# Dependence of the maximum zone-centre phonon frequency without LO shift of TaNbC2 (R-3m) on strain along [0001] under uniaxial stress

For TaNbC2 (R-3m), the strain along [0001] under uniaxial stress is sought at which the maximum zone-centre phonon frequency without LO shift comes to 660 cm⁻¹, with a tolerance of 1 cm⁻¹. The runs are PBEsol calculations performed in the unnamed plane-wave code. Only the settings 0, +0.75, +1.5 and +2.25 % are accessible to the calculations.

The first run, at +2.25 %, gives 658 cm⁻¹. The search began at an extreme of the available settings. The value obtained there was too low, which leaves only settings on one side. Of these, +1.5 % is taken next and gives 663 cm⁻¹. Between +1.5 % and +2.25 %, two neighbouring settings, the result passes through the target value of 660 cm⁻¹, yet neither setting gives a result within the tolerance. +2.25 % is the closer of the two, with 658 cm⁻¹. By linear interpolation, the target would be reached at about +1.95 %.